# Search among crystals of three elements for a given minimum direct gap

Among 10 crystals of three elements, which one reaches a minimum direct gap of 1.912 eV within 0.080 eV? MN12-SX calculations in VASP test one candidate at a time. Structural relaxation preceded these calculations and used PBEsol.

The mean atomic mass of the candidates, known in advance, is listed below.

| candidate | mean atomic mass (u) |
|---|---|
| Cd3PbTe4 (P-43m) | 131.9 |
| NaGaS2 (I-42d) | 39.2 |
| AlAuTe2 (I-42d) | 119.8 |
| AgGaS2 (I-42d) | 60.4 |
| GaCuS2 (I-42d) | 49.3 |
| AlAgTe2 (I-42d) | 97.5 |
| NaAlTe2 (I-42d) | 76.3 |
| GaAuS2 (I-42d) | 82.7 |
| Hg3PbTe4 (P-43m) | 164.9 |
| MgGeH6 (R-3) | 12.9 |

For crystals of three elements, earlier results link a higher mean atomic mass to a smaller minimum direct gap in most cases. The choice of the next candidate follows this trend.

First comes AgGaS2. Its minimum direct gap is 2.175 eV. This is too high, so the next candidate has a higher mean atomic mass: NaAlTe2, at 76.3 u. It gives 3.095 eV. The result for NaAlTe2 moved away from the target, against the rule of thumb, so the mean atomic mass is not all that counts. To lower the result, a crystal with a higher mean atomic mass is taken: Cd3PbTe4 (131.9 u). Its result is 1.964 eV. This is the crystal that was looked for, and the search stops here.